This section looks for the biaxial strain in the (0001) plane that brings the basal-plane Drude plasma energy of Ta2C (CdI2 type) to 3.54 eV within 0.01 eV. Each run is a PBEsol calculation in the unnamed code. The available settings are -3.6, -2.4, -1.2 and 0 %. Nothing in between can be computed.

The first setting is 0 %, which gives 3.48 eV. The first run, at the outermost setting, gave a value that is too low. With that, the search can only move in one direction. Next comes −2.4 %, with a result of 3.67 eV. Fitting a straight line to the last two points gives about −0.8 %. The closest setting we can use is −1.2 %, with a result of 3.54 eV. We stop at −1.2 %, where the value of 3.54 eV meets the target. In total we made three runs.

The following table gives each run mentioned so far, in the order in which it was made.

```
strain (%),basal-plane Drude plasma energy (eV)
0,3.48
-2.4,3.67
-1.2,3.54
```